**On the pressure required for a given volume per atom of Ru (hcp)**

The question considered here is which pressure gives Ru (hcp) a volume per atom of 13.67 Å³, to within 0.04 Å³. It is answered with PET-OMat-S calculations carried out in UPET 0.3.1. The set of settings at which calculations were possible is limited to 0, 4, 8 and 16 GPa.

A first run is made at 0 GPa, giving 13.77 Å³.

Given that the present result is too high, and given that pressure lowers the volume per atom, the appropriate next setting is 4 GPa. It gives 13.59 Å³.

The search ends without a suitable setting. Although 13.67 Å³ lies between the results for 0 GPa and 4 GPa, which are adjacent among the available settings, both fall outside the tolerance. Of these, 4 GPa comes closest, giving 13.59 Å³, and a straight line between the two results would reach the target near 2.2 GPa.